Which of 11 crystals that contain mercury has an elastic constant C12 of 40 GPa, within 2 GPa? To answer this, the elastic constant C12 is calculated for one candidate at a time with PBEsol in VASP.

Earlier calculations provide the volume per atom of every candidate, as listed in the following table.

| candidate | volume per atom (Å³) |
|---|---|
| Ba2Hg (I4/mmm) | 42.377 |
| HgPbSe2 (P4/mmm) | 25.619 |
| ZnHgSe2 (P6_3mc) | 25.586 |
| Zn2HgTe2Se (I-4m2) | 28.056 |
| Cd3HgTe4 (P-4m2) | 34.310 |
| Zn3Hg2Te5 (I-4m2) | 30.491 |
| Cd3HgTe3S (R3m) | 31.749 |
| GaAgHg2S4 (I-42m) | 23.154 |
| NaHgP (P6_3mc) | 25.314 |
| Li2HgI4 (P-42m) | 35.243 |
| Zn3HgTe2Se2 (P3m1) | 26.707 |

In earlier results for crystals that contain mercury, a lower elastic constant C12 was mostly found where the volume per atom was larger. This relation, limited to crystals that contain mercury, is used to select candidates.

1. For Zn2HgTe2Se, the first candidate, the elastic constant C12 comes out at 28 GPa.
2. This is too low, so the next candidate has a smaller volume per atom: GaAgHg2S4, with 23.154 Å³. It gives 59 GPa.
3. A straight line through the last two results puts the target at a volume per atom of about 26.158 Å³. Of the candidates left, HgPbSe2 comes closest (25.619 Å³), and it gives 57 GPa.
4. This is too high, so the next candidate has a larger volume per atom: Zn3HgTe2Se2, with 26.707 Å³. It gives 39 GPa.

The crystal sought has therefore been found, after four runs.